I ran revTPSS in VASP to find the thickness of a film with (110) faces at which GaAs (zinc blende) reaches an ionisation energy of 5.014 eV. The tolerance was 0.010 eV. The structures were not relaxed with the method used here. That step was done with PBEsol. The settings available to me are 4, 6, 8 and 10 Å, and nothing in between.

At 4 Å, the first result is 5.238 eV. My first run sat at the very end of the available settings. Its value came out too high. So the search can only move in one direction. I ran 8 Å next. The result is 4.981 eV. Since the target falls between 4 Å and 8 Å, I tried 6 Å. That gives 5.007 eV. This one is within the tolerance. The search is finished.